The task is to find, among 8 crystals of space group R-3, a crystal with a minimum direct gap of 3.40 eV, to within 0.10 eV. Each candidate is calculated separately with LDA in Quantum ESPRESSO. Earlier calculations give the formation energy of each candidate. The table below lists these values.

```
candidate  formation energy (eV/atom)
Sr3CaO8                         -2.22
Al2O3                           -3.35
Li2MoSnO6                       -2.23
La2MgGeO6                       -3.24
Li2NbVO6                        -2.72
ZrCdO3                          -2.76
GaAuC2O6                        -1.36
Li2NbSbO6                       -2.42
```

For crystals of space group R-3, earlier results suggest a pattern. Where the formation energy is higher, the minimum direct gap is mostly smaller. We let this guide the search. The first candidate is La2MgGeO6, which gives 4.53 eV. Too high. To bring the value down, we move to a higher formation energy. The next candidate is ZrCdO3 with -2.76 eV/atom, and it gives 3.46 eV. That value is near enough to the target, and we stop here with this crystal.